Our task is to find the pressure at which La2Ti3ZnO10 (I-4m2) has a volume per atom of 11.595 Å³, within 0.050 Å³. Calculations with PET-OMat-S, run in UPET 0.3.1, will answer it. Only the settings 0, 4, 8 and 12 GPa are open to calculation, and no values in between can be tried.

The first run, at 0 GPa, gives 12.646 Å³. So far the value is too high. Physics gives a clear hint here: pressure lowers the volume per atom. Following that hint, we move to 8 GPa and obtain 11.945 Å³.

Drawing a straight line through the last two results, we expect the target at roughly 12.0 GPa. We run at 12 GPa, the closest available setting, and obtain 11.611 Å³. This meets the tolerance, and no further runs are needed.